This search uses PBEsol in the unnamed plane-wave code to find out at which strain along [0001] under uniaxial stress the uniaxial stress of Si3Ge3N8 (P-6) comes to -4.3 GPa, within 0.4 GPa. Runs can be done only at -1, -0.5, +0.5 and +1 %, and at no other settings.

The search opens with a run at -0.5 %. The result is -2.2 GPa. -1 % comes next, because the value is too high and more stretching needs more tensile stress. This run gives -4.4 GPa. The run at -1 % gives -4.4 GPa and meets the target. The search took two runs in total.